**SbAsTe2S (R3m): solving for the pressure at a wanted change in volume per atom**

Question: at what pressure does the change in volume per atom of SbAsTe2S (R3m) reach -2.880 %, within 0.300 %? I answered this with r2SCAN+rVV10 calculations in VASP 6.6.1. The setting can only take the values 1, 2, 3 and 4 GPa.

I began at 2 GPa and got -4.873 %.

That is too low, and one run does not show which direction helps, so I ran 4 GPa as well: -8.284 %.

A straight line through the last two runs hits the target at about 0.8 GPa. The nearest available setting is 1 GPa, which gives -2.732 %.

That is within the tolerance of the target, so the search stops here after three runs.